For SiGe5N8 (Pm), the goal is a density of 4.777 g/cm³ within 0.009 g/cm³, and the biaxial strain in the (010) plane that gives it is sought through PET-OMat-S calculations in UPET 0.3.1. The available settings were limited to -0.75, 0, +0.75 and +1.5 %.

The search begins at 0 %, with a result of 4.840 g/cm³. The value so far is too high. Since stretching a crystal usually lowers its density, the next setting is +0.75 %, which gives 4.783 g/cm³. With this value inside the tolerance, the search stops after two runs.